Using PBE in the unnamed code, the lattice parameter a of CrClO (single layer) is calculated at several values of the share of Cr replaced by V until it comes to 3.305 Å, within 0.007 Å. Only the following settings can be run: 0, 25, 50, 75 and 100 %.

Starting at 0 %, the value comes out as 3.209 Å.
Next run: 25 %, which gives 3.242 Å. It was chosen because the first run used a setting at one end of the range and gave too low a value, so all remaining candidates lie on one side.
From the last two results, a straight line meets the target at roughly 73 %. The run at 75 %, the closest available, gives 3.309 Å.
The result falls within the tolerance. No further runs are needed.